The question here is what strain along [100] under uniaxial stress brings the uniaxial stress of ZnP4 (P4_12_12) to -1.21 GPa, within 0.20 GPa. Runs with PBEsol in VASP are used to find it. The data set contains runs for -2.4, -1.2, +1.2 and +2.4 %, and for no other settings.

A first run is made at -2.4 %. It gives -2.12 GPa. We know that more stretching needs more tensile stress. With the value so far too low, the next run is placed at -1.2 %. It gives -1.07 GPa. The result is within the tolerance, so the search stops here. Interpolated between the runs, the point where the value is exactly -1.21 GPa lies at about -1.36 %.